The question is simple to state: what thickness of a hydrogen-capped film with (111) faces gives C (diamond) a band gap of 2.994 eV, to within 0.030 eV? Calculations with r2SCAN in GPAW provide the answer. For this question, I am limited to 4.1, 10.3, 16.5 and 22.6 Å.

A run at 4.1 Å comes first, and it yields 3.465 eV. My first run used a setting at the end of the range, and its value came out too high. Only settings on one side remain, so I try 16.5 Å next, which gives 3.014 eV. This result lies within the tolerance of the target value, so no further run is needed.